## Setting the change in volume per atom of LuAuSn (P6_3mc) through the pressure

At which pressure does the change in volume per atom of LuAuSn (P6_3mc) reach -4.97 %, within 0.30 %? We answer this with PBEsol calculations in VASP. Runs are possible only at 1.5, 3, 4.5 and 6 GPa.

A first calculation at 4.5 GPa yields -4.44 %. The value is too high, and the direction is not yet known. A run at 6 GPa gives -5.70 %. No available setting meets the target. The results for the neighbouring settings 4.5 GPa and 6 GPa bracket -4.97 %, but both lie outside the tolerance. 4.5 GPa comes closest, at -4.44 %. Between the two, a straight line gives about 5.1 GPa.